Selecting among crystals that contain nitrogen by minimum direct gap

One candidate at a time, r2SCAN+SOC calculations in VASP give the minimum direct gap of 8 crystals that contain nitrogen, until one reaches 1.28 eV within 0.09 eV. Before these calculations, all structures had been relaxed with PBEsol. The known mean atomic mass of the candidates is as follows.

```
candidate        mean atomic mass (u)
ScAl2N3 (P3m1)                     23
ScCN2F (Cmcm)                      21
GaInN2 (R3m)                       53
Si5GeN8 (F-43m)                    23
LaCN2F (Cmcm)                      40
Al2InN3 (P3m1)                     35
ScInN2 (P3m1)                      47
Al2GaN3 (P3m1)                     28
```

Earlier results for crystals that contain nitrogen show that those with a higher mean atomic mass mostly have a smaller minimum direct gap. The search uses this to choose the next candidate.

1. First calculated is Si5GeN8. Its minimum direct gap comes out as 4.11 eV.
2. The result is too high, so the next candidate has a higher mean atomic mass: GaInN2, with 53 u. It gives 0.56 eV.
3. Linear estimate from the last two results: a mean atomic mass of about 47 u. Nearest candidate left: ScInN2, with 47 u, giving 1.86 eV.

Result of the search: no match. Over three runs, the computed values together with the search rule have placed the expected mean atomic mass between 47 u and 53 u, and no untried candidate is in that range. The closest value obtained is 1.86 eV for ScInN2.